Goal: among 11 crystals of the Cu3Au type, one with a maximum instantaneous d-shell moment of 1.347 μB, within 0.100 μB. The maximum instantaneous d-shell moment is calculated per candidate with PBEsol+DMFT in w2dynamics. The geometries used here come from earlier relaxations with r2SCAN. DMFT describes the paramagnet at 600 K. Previous calculations provide the maximum lasting d-shell moment of each candidate. The table lists them.

\begin{tabular}{lr}
\hline
candidate & max. lasting moment of a d shell (μB) \\
\hline
GaRu3 & 0.279 \\
Ni3Pb & 0.102 \\
VIr3 & 0.141 \\
Mn3Sn & 3.499 \\
AuRh3 & 0.273 \\
Ni3Si & 0.066 \\
Pt3Rh & 0.263 \\
Pd3Sn & 0.019 \\
AlPd3 & 0.041 \\
TiNi3 & 0.074 \\
MnAu3 & 3.942 \\
\hline
\end{tabular}

Earlier results for crystals of the Cu3Au type show that those with a larger maximum lasting d-shell moment mostly have a larger maximum instantaneous d-shell moment. This guides the choice of the next candidate.

1. Starting with Mn3Sn, we get 3.655 μB.
2. The value is too high. GaRu3, with a smaller maximum lasting d-shell moment of 0.279 μB, comes next and gives 1.584 μB.
3. The result exceeds the target. We pick a crystal with a smaller maximum lasting d-shell moment, Pd3Sn at 0.019 μB, and obtain 0.673 μB.
4. A straight line through the last two results puts the target at a maximum lasting d-shell moment of about 0.211 μB. Of those left, Pt3Rh comes nearest (0.263 μB), and it gives 1.303 μB.

This crystal is the one that was looked for, and the search ends.